We look for a crystal with an effective electron mass of 0.248 mₑ, allowing 0.020 mₑ, among 11 crystals of space group R3. One candidate at a time is calculated with revTPSS in VASP. Previous calculations provide the band gap of each candidate. They are listed in the table below.

| candidate | band gap (eV) |
|---|---|
| ScAlGa2O6 | 3.670 |
| Al3InO6 | 3.581 |
| Li2HfTeO6 | 3.387 |
| Li2TiTeO6 | 2.533 |
| Li2ZrTeO6 | 3.216 |
| GaIn3S6 | 0.578 |
| Li2SnTeO6 | 2.086 |
| MgZn2O3 | 1.443 |
| AlGa2InO6 | 2.587 |
| Ga3In3WO12 | 2.078 |
| LuAlGa2O6 | 3.365 |

Earlier data on crystals of space group R3 show a tendency that helps here. Those with a larger band gap mostly also have a larger effective electron mass, and the next candidate is chosen accordingly.

First calculated is GaIn3S6, and the result is 0.079 mₑ. Because this is too low, we try MgZn2O3, which has a larger band gap (1.443 eV), and obtain 0.211 mₑ. The value is too low. A larger band gap should help, so Ga3In3WO12 (2.078 eV) is next. Its result is 0.254 mₑ. This crystal meets the target of 0.248 mₑ, and the search stops after three runs.